## SiC (P6_3mc): setting the minimum direct gap by biaxial strain in the (11-20) plane

For SiC (P6_3mc), we search for the biaxial strain in the (11-20) plane that gives a minimum direct gap of 4.335 eV, with a tolerance of 0.009 eV. The calculations use HSE06 in VASP 6.6.1. Before running these calculations, we relaxed all structures with PBEsol. The available settings are -1.6, -0.8, 0, +0.8 and +1.6 %. Nothing in between can be computed.

Starting at 0 %, we obtain 4.423 eV.

Too high so far. To see which way the value moves, we try +0.8 % and get 4.341 eV.

This value is close enough to the target, and we stop after two runs.